At which biaxial strain in the (0001) plane does the volume per atom of BaTiO3 (R3m) reach 13.596 Å³, within 0.070 Å³? You answer this with WC calculations in GPAW. You can run the calculation only at 0, +1.5, +3 and +4.5 %.

Run one uses 0 % and returns 12.793 Å³. The current value is too low. From physics we know that stretching a crystal usually gives it more volume, so +3 % is the sensible next choice. It yields 13.459 Å³. That step helps but falls short, so you go on to +4.5 %, which yields 13.813 Å³. No setting reaches the target of 13.596 Å³. The neighbouring settings +3 % and +4.5 % give results on either side of it, but neither lies within the tolerance. The closer one is +3 %, with 13.459 Å³. A straight line between the two results crosses the target at about +3.6 %.